The question: which of 10 crystals that contain oxygen has a density of 7.130 g/cm³, within 0.200 g/cm³? The density is calculated with PET-OMAD-S in UPET, for one candidate at a time.

The known values of mean atomic mass for the candidates are as follows.

```
candidate	structure	mean atomic mass (u)
HfMoO5	Pmn2_1	50.6
Ba2SnPbO6	P4/mmm	69.7
Mg3Zn2O5	C2/m	28.4
SnO2	Pa-3	50.2
PdIrO2	R-3m	82.7
CdAgPO4	Cmcm	45.0
Hf4C3O	Cmmm	95.7
IrWMoO9	P4mm	51.3
SnO2	P2_1/c	50.2
WO3	P6/mmm	58.0
```

Among crystals that contain oxygen, a higher mean atomic mass mostly goes with a higher density. We use this to choose the next candidate.

1. First up is PdIrO2, with a result of 11.043 g/cm³.
2. That is too high. So we pick a crystal with a lower mean atomic mass: IrWMoO9, whose mean atomic mass is 51.3 u. It gives 6.301 g/cm³.
3. A straight line through the last two results puts the target at a mean atomic mass of about 56.8 u. Of the candidates left, WO3 comes nearest, at 58.0 u, and it gave 6.395 g/cm³.
4. The result is below the target. We move to Ba2SnPbO6, with a higher mean atomic mass of 69.7 u. Its result is 7.731 g/cm³.

No match, then. The mean atomic mass of the wanted crystal ought to lie between 58.0 u and 69.7 u. That follows from the results and from the rule that guided the search. Yet none of the remaining candidates has a mean atomic mass in that range. The best result was for Ba2SnPbO6: 7.731 g/cm³.